Find the biaxial strain in the (0001) plane at which Bi2Se3 (R-3m) has a mean nearest-neighbour distance of 2.8959 Å, within 0.0010 Å. The runs use LDA in CP2K 2026.2. The available settings are limited to 0, +1, +2 and +3 %.

At 0 %, the first run gives 2.8868 Å. The value is too low. We know that stretching a crystal usually moves its atoms apart, so +1 % is the setting to try, and it yields 2.8957 Å. Close enough to 2.8959 Å, within the tolerance. Done.